Goal: a lattice parameter a of 3.1824 Å for ZnGeN2 (R3m), within 0.0040 Å, by choice of pressure. The runs are done with vdW-DF-cx in SIESTA. The choice of settings is limited to 0, 5, 10 and 15 GPa.

We start at 0 GPa and obtain 3.2152 Å. The value so far is too high. Since pressure usually shortens the lattice parameters, the next run uses 5 GPa. It gives 3.1821 Å. The value is close enough to the target, so the search ends after two runs. For exactly 3.1824 Å, interpolation between the runs gives a setting of about 4.95 GPa.